Biaxial strain in the (001) plane as a route to a target density in Cu3Sn (Pmmn)

Calculations with SevenNet-l3i5 in SevenNet serve to find the biaxial strain in the (001) plane that brings the density of Cu3Sn (Pmmn) to 8.835 g/cm³, to within 0.005 g/cm³. Calculations are available only at -0.8, 0, +0.8 and +1.6 %, so the answer must be chosen from these settings.

The search begins at 0 % with a value of 8.908 g/cm³.

It is known that stretching a crystal usually lowers its density. The present value is too high, so the search moves to +1.6 % and obtains 8.838 g/cm³. The result is within the tolerance, which ends the search after two runs.